The task is to find the share of N replaced by C that gives ZrHfN2 (C2/m) a lattice parameter b of 3.209 Å. The result may differ from the target by 0.001 Å. Each run uses PBEsol in VASP 6.6.1. Calculations are available only at 0, 6.25, 12.5 and 25 %.

We begin with a run at 25 %. This gives 3.219 Å. With the starting setting at the edge of what is available and its result above the target, the search can only proceed in one direction. It moves to 12.5 %, where the calculation returns 3.209 Å. This value is close enough to 3.209 Å. The search ends after two runs.